Matching a target density of states near the Fermi level among crystals that contain tantalum

To find which of 14 crystals that contain tantalum came to a density of states near the Fermi level of 0.25 states/eV per atom, within 0.03 states/eV per atom, candidates were calculated singly in Elk with PBEsol. The crystal structures had been relaxed with r2SCAN before these calculations. For all candidates, the mean atomic mass was known beforehand:

```
candidate,mean atomic mass (u)
TaW (Cmmm),182.39
TaSi (I-4m2),104.52
TaAs (P6_3/mmc),127.94
Ta2WB6 (R-3m),67.84
Ta5Mo3 (P4/mmm),149.07
Ti3TaC4 (Pm-3m),46.57
Ta3MoC4 (Pm-3m),85.86
Hf3TaC4 (Pm-3m),95.56
TiTaAl6 (Cmmm),48.84
TaNb3C2N2 (Pmm2),63.96
TaMoSi2 (R-3m),83.27
TiTa (P4/nmm),114.41
MgTaPt2 (P4/mmm),148.85
TaVN2 (Amm2),64.98
```

The choice of candidates followed earlier results for crystals that contain tantalum, in which a higher mean atomic mass mostly came with a higher density of states near the Fermi level.

For the first candidate, TiTa, the result was 1.85 states/eV per atom. Since the value exceeded the target, the next candidate was Ti3TaC4, with a lower mean atomic mass of 46.57 u. Its result was 0.23 states/eV per atom. With this result the crystal sought was found, and no further candidates were calculated.